We ask at which pressure the density of states near the Fermi level of PtMo3 (Pm-3n) reaches 0.996 states/eV per atom within 0.006 states/eV per atom, and answer this with LDA (VWN) calculations in FLEUR. The structures come from a prior relaxation with r2SCAN. We compute this quantity only at 0, 5, 10 and 20 GPa.

A first calculation at 20 GPa gives 0.944 states/eV per atom. Because the first run sits at an extreme setting and its value falls short of the target, every remaining candidate lies on one side. The next run uses 10 GPa and yields 0.997 states/eV per atom. With this value inside the tolerance around the target of 0.996 states/eV per atom, the search concludes. Interpolating between the runs places a value of exactly 0.996 states/eV per atom at about 10.19 GPa.